Calculations with LDA in GPAW are used to search 9 crystals that contain silicon for a formation energy of -0.714 eV/atom, within 0.070 eV/atom. One candidate is calculated at a time.

Values of the volume per atom from earlier calculations are available for all candidates and are tabulated below.

```
candidate  structure  volume per atom (Å³)
SiSe2           Pa-3                18.776
SiPb2C         P-4m2                23.007
SiPb3          P-4m2                33.779
SiSnPbC         Pmm2                21.704
SiSnC2         P-6m2                16.191
PdIrSi2       Pmc2_1                14.106
ZrSiSe        P4/nmm                17.559
Ti2VMoSi8     P4/mmm                13.181
HfTaSiC          R3m                14.160
```

Earlier results for crystals that contain silicon show that those with a larger volume per atom mostly have a higher formation energy. This guides the choice of the next candidate. Starting with SiSe2, the calculation yields a formation energy of -0.076 eV/atom. To lower the result, the next crystal has a smaller volume per atom: PdIrSi2, at 14.106 Å³. Its calculation gives -0.703 eV/atom. This crystal meets the target of -0.714 eV/atom within the tolerance and is the one sought.